# Finding the biaxial strain in its plane at which GaIn3Te4 (single layer) reaches a target electron affinity

The biaxial strain in its plane is sought at which the electron affinity of GaIn3Te4 (single layer) reaches 4.95 eV, within 0.02 eV. This is answered by calculations with LDA in VASP 6.6.1. Before these calculations, the structures had been relaxed with PBE. Only the settings 0, +1.5, +3 and +4.5 % are available for runs.

First, 0 % is tried. It gives 4.46 eV. Too low a value was returned by the first run. That run had been made at an extreme setting. For this reason the remaining candidates all lie on one side, and +1.5 % is taken next. The result is 4.63 eV. From a linear estimate, the target is expected near +4.3 %. So +4.5 % is used, as the closest setting. The result is 4.95 eV. With this, the tolerance is met after three runs. No further runs are made.